PBEsol calculations in the unnamed code locate the biaxial strain in its plane that gives TaWMoS6 (single layer) a work function of 5.81 eV, within 0.01 eV. The setup permits calculations at -1.2, 0, +1.2 and +2.4 % and at no other settings.

The search begins at 0 %, which gives 5.77 eV.
That lies below the target. One run cannot show which way to move, so the next run goes to −1.2 % and gives 5.75 eV.
From the last two runs, a linear estimate gives about +2.4 %. The closest setting is +2.4 %, and it gives 5.84 eV.
The linear estimate from the last two runs puts the target near +1.2 %. We run the closest setting, +1.2 %, and get 5.80 eV.
That meets the target of 5.81 eV within the tolerance, and the search stops.

For reference, the table lists each run described above in order of execution.

```
strain (%)  work function (eV)
0                         5.77
−1.2                      5.75
2.4                       5.84
1.2                       5.80
```